**InP (zinc blende): choice of thickness of a film with (110) faces for a target minimum direct gap**

The target is a minimum direct gap of 2.5 eV for InP (zinc blende), with a tolerance of 0.1 eV. The setting varied is thickness of a film with (110) faces. Each run is an HSE06@PBE calculation in GPAW. The geometries used here come from an earlier relaxation with PBEsol. Only 4.2, 10.4, 16.6 and 22.9 Å can be used as settings.

First run: 1.8 eV at 10.4 Å. This is too low. One run does not show which way to go, so a second run is made at 22.9 Å. It gives 1.6 eV. The value moved away from the target. The search turns to 4.2 Å, on the other side. The result is 2.5 eV. That is within the allowed distance from 2.5 eV. The search is complete.